Among 12 point defects in crystals that contain tungsten, the search is for a crystal with a change in volume per atom of -1.0 %, within 0.2 %, and the candidates are taken one by one and calculated with rev-vdW-DF2 using Quantum ESPRESSO 7.5.

The distance to the site's neighbours of each candidate, known from earlier calculations, is listed in the following table.

<table>
<tr><th>candidate</th><th>crystal structure</th><th>defect</th><th>mean distance to neighbours (Å)</th></tr>
<tr><td>NbWMo2Se8</td><td>Pmm2</td><td>As-doped, cell of 24 atoms</td><td>2.59</td></tr>
<tr><td>WMoTe2Se2</td><td>P-6m2</td><td>V-doped, cell of 24 atoms</td><td>2.52</td></tr>
<tr><td>WMoSe4</td><td>P-6m2</td><td>25% Sb</td><td>2.87</td></tr>
<tr><td>WMo3S8</td><td>Pmm2</td><td>I-doped, cell of 24 atoms</td><td>2.81</td></tr>
<tr><td>WMo2Te6</td><td>P3m1</td><td>Re-doped, cell of 36 atoms</td><td>2.70</td></tr>
<tr><td>W2TeSe3</td><td>P3m1</td><td>16.7% Cl</td><td>2.61</td></tr>
<tr><td>TaWTeSe3</td><td>P3m1</td><td>Sb-doped, cell of 24 atoms</td><td>2.88</td></tr>
<tr><td>W3MoTe2Se6</td><td>P3m1</td><td>Sb-doped, cell of 36 atoms</td><td>2.89</td></tr>
<tr><td>ZrWTe3Se</td><td>P3m1</td><td>Sb-doped, cell of 24 atoms</td><td>2.96</td></tr>
<tr><td>WSeO</td><td>P-6m2</td><td>12.5% Nb</td><td>2.16</td></tr>
<tr><td>W3MoSe8</td><td>P-6m2</td><td>Sb-doped, cell of 36 atoms</td><td>2.75</td></tr>
<tr><td>WSnTe4</td><td>P-6m2</td><td>25% Sb</td><td>2.79</td></tr>
</table>

For point defects in crystals that contain tungsten, earlier results indicate that a larger distance to the site's neighbours mostly comes with a larger change in volume per atom. This relation is used to direct the search.

1. For the first candidate, Sb-doped ZrWTe3Se, the result is 1.2 %.
2. The result is too high, so a candidate with a smaller distance to the site's neighbours is needed, and Sb-doped W3MoSe8, at 2.75 Å, gives 2.7 %.
3. The result for Sb-doped W3MoSe8 moved away from the target, contrary to the rule of thumb, which shows that the distance to the site's neighbours is not all that counts. The search nevertheless continues. With the value too high, the next choice is As-doped NbWMo2Se8, which has a smaller distance to the site's neighbours of 2.59 Å and gives -0.2 %.
4. A straight line through the last two results puts the target at a distance to the site's neighbours of about 2.55 Å. Among the remaining candidates, V-doped WMoTe2Se2 comes nearest, with 2.52 Å, and it gives -1.0 %.

This crystal is therefore the one that was sought, and the search ends here.